This search looks for the biaxial strain in the (001) plane at which InP (zinc blende) has a volume per atom of 27.1 Å³, within 0.1 Å³. Each run uses GFN1-xTB in tblite. Runs are available only at -2, -1, 0, +1 and +2 %.

The first setting is 0 %. It gives 26.7 Å³.

So far the result is too low. Because stretching a crystal usually gives it more volume, the search moved to +2 %. That run gave 27.1 Å³.

This value lies close enough to the target of 27.1 Å³. The search is complete.